The task is to find the strain along [001] under uniaxial stress at which the maximum zone-centre phonon frequency without LO shift of Zr2HfTiO8 (C222) reaches 792.2 cm⁻¹, within 0.5 cm⁻¹. This is answered by calculations with PET-OMat-S in UPET. The settings for which runs can be made are limited to -1.6, -0.8, 0, +0.8 and +1.6 %. Values between or beyond these cannot be calculated.

Starting at 0 %, the calculation gives 791.3 cm⁻¹. The value is too low, but the direction in which to move is not yet known. A second run is therefore made at +0.8 %, giving 787.7 cm⁻¹. The result moved away from the target. The next run is therefore made at -1.6 %, on the other side, and gives 796.5 cm⁻¹. A linear estimate from the last two results places the target at about -0.43 %. The closest setting available, -0.8 %, gives 793.8 cm⁻¹. The search ends without a setting that reaches 792.2 cm⁻¹ within the tolerance. Between the neighbouring settings -0.8 % and 0 % the target is crossed, but neither result is close enough. Of the two, 0 % comes closest with 791.3 cm⁻¹. Interpolating linearly gives about -0.29 %.